# Searching crystals that contain tellurium for a wanted elastic constant C11

The goal is an elastic constant C11 of 184.36 GPa, within 5.00 GPa. The candidates are 16 crystals that contain tellurium. We compute them one by one using PBE+D3(BJ) in the unnamed code.

From earlier calculations, we already know the volume per atom of each candidate. Here they are.

```
candidate           volume per atom (Å³)
Mo4Te3Se4S (P3m1)                   21.0
NbTeS (P-6m2)                       21.5
Nb2Te3Se (P3m1)                     24.5
W2TeSe3 (P-3m1)                     20.9
Bi2Te2Se (R-3m)                     31.7
BiSbTe2S (R3m)                      29.7
WTeSe (P-6m2)                       22.0
LaBiTe2O (P4/nmm)                   28.7
Bi3Te2S (P-3m1)                     31.2
Nb2Mo2TeSe7 (P3m1)                  21.0
Bi3Te2Se (P-3m1)                    32.1
NbTe2 (CdI2 type)                   25.1
In2TeS (P3m1)                       30.6
Ga3InTe4 (P3m1)                     31.2
Bi3Te2O (P-3m1)                     27.7
AlSbTeSe2 (R3m)                     25.3
```

Earlier results for crystals that contain tellurium show a trend. Those with a larger volume per atom mostly have a lower elastic constant C11. We use this to guide the choice.

Take LaBiTe2O first. It gives 105.51 GPa. We fell short. So we pick W2TeSe3, which has a smaller volume per atom of 20.9 Å³. The result is 187.02 GPa. This meets 184.36 GPa within the tolerance. So the search has found its crystal.